The task is to find a biaxial strain in the (0001) plane for ZrHf3Nb2N6 (P3m1). At that biaxial strain in the (0001) plane, the density should be 11.167 g/cm³, within 0.020 g/cm³. Calculations with PBE in Quantum ESPRESSO 7.5 answer this. The settings at which a calculation may be performed are restricted to -3, -2, -1 and 0 %.

The first result is 10.812 g/cm³. It comes from the run at 0 %. So far the result was too low. It is known that stretching a crystal usually lowers its density. That pointed to -1 % as the next setting. The run gave 10.930 g/cm³. The last two runs give a straight line. That line hits the target at roughly -3.0 %. So the next run is at -3 %. It yields 11.154 g/cm³. This is within the tolerance. The search ends here.

The next table gathers the runs. Each row is one run, in the order it was made.

```json
[
  {"strain (%)": 0, "density (g/cm³)": 10.812},
  {"strain (%)": -1, "density (g/cm³)": 10.930},
  {"strain (%)": -3, "density (g/cm³)": 11.154}
]
```